We wish to know the strain along [0001] under uniaxial stress at which the volume per atom of WN (WC type) comes to 10.157 Å³, give or take 0.007 Å³. Calculations with PET-OMAD-S, carried out in UPET, will settle the question. We are restricted to the settings 0, +1.5, +3 and +4.5 %, since runs are possible at these and at no others.

We begin at 0 % and obtain 10.105 Å³.

It is known that stretching a crystal usually gives it more volume. With the present result too low, that points us towards +1.5 %, and the calculation there gives 10.153 Å³. We are within the tolerance, so the search is complete.